Using VASP with PBE, we looked for the strain along [110] under uniaxial stress at which LaAlO3 (cubic perovskite) attains a volume per atom of 11.191 Å³, accepting results within 0.010 Å³. Runs are available at -2, -1, 0, +1 and +2 % and at no other settings.

Our first calculation was done at +1 %. It yields 11.131 Å³. The value so far is too low. Since stretching a crystal usually gives it more volume, the next run moved to +2 %, which gave 11.195 Å³. That result lies within the tolerance, and no further runs were needed. The search took two runs in total.